For In2SeS (R3m), we search for the number of layers that brings the minimum direct gap to 1.6 eV, accepting any result within 0.1 eV. All runs use LDA (VWN) in FLEUR. All calculations start from structures previously relaxed with PBE+D3(BJ). Runs are available at 1, 2, 3 and 4 layers and at no other settings.

The first run, at 4 layers, gives 0.6 eV. With the starting setting at the edge of what is available and its result below the target, the search can only proceed in one direction. It moves to 3 layers, where the calculation returns 0.8 eV. The result moved the right way but is still short of the target, so we go on to 1 layer, which gives 1.6 eV. With this result inside the tolerance, we stop after three runs.

Below is a summary of all runs described in this section, in the order in which they were carried out.

| layers | minimum direct gap (eV) |
|---|---|
| 4 | 0.6 |
| 3 | 0.8 |
| 1 | 1.6 |